Calculations with PET-OMat-S in UPET are used to find the pressure that gives Al3Ga3Cu2 (P-4m2) a mean nearest-neighbour distance of 2.72 Å, with a tolerance of 0.01 Å. Runs are available at 0, 5, 10 and 20 GPa and at no intermediate or further settings.

A first run at 0 GPa results in 2.76 Å. So far the result is too high. From physics, pressure usually brings the atoms closer together. Accordingly, 10 GPa was run next, and it gave 2.68 Å. Drawing a straight line through the last two points puts the target near 5.0 GPa. The run at 5 GPa, the nearest available setting, gives 2.72 Å. The target is reached at 5 GPa, where the value is 2.72 Å.